## A search among crystals that contain chlorine for a chosen electronic permittivity

Among 13 crystals that contain chlorine, I wanted to find one with an electronic permittivity of 3.506, allowing 0.050. Rather than calculating all of them, I computed the electronic permittivity with PBEsol in Quantum ESPRESSO for one candidate after another. From earlier calculations, the minimum direct gap of each candidate is already known. I list these values in the following table.

```
candidate           minimum direct gap (eV)
CsKHCl (P4mm)                           3.2
K2TeCl6 (Fm-3m)                         2.6
BaCl2 (P-62m)                           4.4
Cs3BrCl2 (P-6m2)                        4.5
Cs2PtCl6 (Fm-3m)                        1.9
Rb2PtCl6 (Fm-3m)                        1.8
K2SnCl6 (Fm-3m)                         2.3
CdCl2 (Pnnm)                            2.7
AlCuCl4 (P-42c)                         2.7
CsNaYTlCl6 (F-43m)                      4.3
Ca3AsCl3 (Pm-3m)                        1.7
K2PtCl6 (Fm-3m)                         1.7
Cs2PdCl6 (Fm-3m)                        1.4
```

To choose among the candidates, I rely on a trend seen in earlier results for crystals that contain chlorine: where the minimum direct gap is larger, the electronic permittivity is mostly lower.

The first candidate is BaCl2, with an electronic permittivity of 3.408. Too low. The next choice is therefore CsNaYTlCl6, with a smaller minimum direct gap of 4.3 eV. Its result is 3.153. Against the tendency I had assumed, CsNaYTlCl6 moves the value away from the target. This shows that the minimum direct gap does not determine everything. The search continues. As the value is too low, I went on to CsKHCl, whose minimum direct gap of 3.2 eV is smaller. The calculation gives 2.650. The result for CsKHCl moved away from the target, contrary to the rule of thumb, so the minimum direct gap is evidently not all that matters. I continue the search nonetheless. As the value is too low, I went on to Ca3AsCl3, whose minimum direct gap of 1.7 eV is smaller. The calculation gives 4.713. On a linear estimate, the target corresponds to a minimum direct gap of about 2.6 eV. Among the candidates not yet tried, K2TeCl6 is closest with 2.6 eV. Its result is 3.497. This is the crystal I was looking for, so the search ends here, after five runs.